### Finding the biaxial strain in the (0001) plane that sets the volume per atom of Nb2V3Mo (R-3m)

At which biaxial strain in the (0001) plane does the volume per atom of Nb2V3Mo (R-3m) reach 15.44 Å³, within 0.02 Å³? r2SCAN+SOC calculations in the unnamed plane-wave code are used to find out. Runs are available only at -3, -2, -1 and 0 %.

The first run, at -3 %, gives 15.15 Å³. Because stretching a crystal usually gives it more volume, a value that is too low calls for a move toward -2 %. That run gives 15.30 Å³. A linear estimate from the last two runs puts the target near -1.1 %. The closest setting available is -1 %, and it yields 15.45 Å³. The result matches the target of 15.44 Å³ within the tolerance, so the search stops after three runs.